**A target change in volume per atom among cadmium-doped crystals**

Here we have 13 cadmium-doped crystals, and we want the one whose change in volume per atom is 2.7 %, give or take 0.1 %. The change in volume per atom of each candidate gets calculated with PBEsol in the unnamed plane-wave code, one after the other.

The table below lists the distance to the site's neighbours of each candidate, known from earlier calculations.

| candidate | crystal structure | defect | mean distance to neighbours (Å) |
|---|---|---|---|
| Y2O3 | P-3m1 | Cd-doped, cell of 45 atoms | 2.5145 |
| Cu2GeS3 | Imm2 | Cd-doped, cell of 30 atoms | 2.4998 |
| YScN2 | C2/m | Cd-doped, cell of 32 atoms | 2.4541 |
| Lu3GaO6 | R-3 | Cd-doped, cell of 40 atoms | 2.1941 |
| CuBSe2 | I-42d | Cd-doped, cell of 40 atoms | 2.5637 |
| SiO2 | P4_12_12 | Cd-doped, cell of 24 atoms | 2.0733 |
| TiSi | Pnma | Cd-doped, cell of 32 atoms | 2.6716 |
| AlAgTe2 | Pm | Cd-doped, cell of 32 atoms | 2.9104 |
| InNi | CsCl type | Cd-doped, cell of 32 atoms | 2.7173 |
| KLiSe | P4/nmm | Cd-doped, cell of 48 atoms | 2.8058 |
| GaAl3N4 | Pm | Cd-doped, cell of 32 atoms | 2.1700 |
| GaInP2 | P-4m2 | Cd-doped, cell of 32 atoms | 2.5207 |
| Ag5HgSn2 | Pm | Cd-doped, cell of 32 atoms | 2.9589 |

Here is what guides the choice: among cadmium-doped crystals, a larger distance to the site's neighbours mostly goes with a smaller change in volume per atom, going by earlier results.

We start with Cd-doped YScN2, whose change in volume per atom comes out as -0.5 %. This undershoots. The search turns to Cd-doped SiO2, whose distance to the site's neighbours is smaller at 2.0733 Å. The result is 9.1 %. The value is too high. A crystal with a larger distance to the site's neighbours is taken next, Cd-doped Lu3GaO6 (2.1941 Å), and gives 2.3 %. A straight line through the last two results puts the target at a distance to the site's neighbours of about 2.1870 Å. Of the candidates left, Cd-doped GaAl3N4 is nearest, at 2.1700 Å, and gives 2.7 %. That matches 2.7 %, so the search ends here after four runs.